**Selecting from crystals of space group P4/mmm by minimum direct gap**

Among 11 crystals of space group P4/mmm, we seek a minimum direct gap of 6.72 eV, allowing a deviation of 0.10 eV. Calculations with PW91 in GPAW 26.7.0 proceed one candidate at a time. The table below lists the formation energy for every candidate, taken from earlier calculations.

| candidate | formation energy (eV/atom) |
|---|---|
| La2ScAlO6 | -3.3603 |
| Ca2InAgO4 | -1.7047 |
| BaSrF4 | -3.9177 |
| Y2ScAlO6 | -3.1743 |
| SrCdF4 | -3.0529 |
| ScAlN2 | -1.4309 |
| ScInN2 | -0.7583 |
| Ba2InAgO4 | -1.8450 |
| Sr2InAgO4 | -1.8148 |
| SrZnF4 | -2.9774 |
| InAlN2 | -0.1865 |

The choice of the next candidate follows a trend seen in earlier results for crystals of space group P4/mmm: a higher formation energy mostly comes with a smaller minimum direct gap.

For ScInN2, our first candidate, the calculation yields 0.75 eV. Since the result falls short of the target, the next candidate has a lower formation energy. We take BaSrF4 (-3.9177 eV/atom) and find 6.69 eV. The result meets the target of 6.72 eV, so this crystal is the one sought.